## Which of the crystals that contain tin has the wanted effective electron mass

Which of 13 crystals that contain tin gives an effective electron mass of 0.28 mₑ? We accept results within 0.02 mₑ. Calculations use HSE06 in VASP 6.6.1, one candidate at a time. The table below shows the minimum direct gap for each candidate. These values come from earlier calculations.

```
candidate	structure	minimum direct gap (eV)
CdAu2SnS4	I-42m	0.31
CdAg2SnTe4	I-42m	0.61
SrSnO3	Imma	3.55
BeAg2SnS4	I-4	2.18
Si3Sn3N8	Pm	3.05
Li8GeSnO8	Amm2	5.12
SnO2	Fd-3m	3.70
SrSnO3	cubic perovskite	4.00
SnO2	Pa-3	2.76
TaIrSn	half-Heusler	2.35
Ca2SiSnP4	I-4	2.57
Ca2SnO4	I4/mmm	5.06
MgSnBiP	I2_12_12_1	0.47
```

For crystals that contain tin, earlier results link minimum direct gap and effective electron mass. A larger minimum direct gap usually means a larger effective electron mass. The choice follows that link. We start with MgSnBiP. The result is 0.06 mₑ. The value falls short. Ca2SiSnP4 has a larger minimum direct gap, namely 2.57 eV. We calculate it and get 0.59 mₑ. Since the value is too high, we look for a smaller minimum direct gap. CdAg2SnTe4 has 0.61 eV. It gives 0.07 mₑ. The result is below the target. The next candidate should have a larger minimum direct gap. We take TaIrSn, whose minimum direct gap is 2.35 eV, and get 0.29 mₑ. This crystal matches the target within the tolerance. The search is done.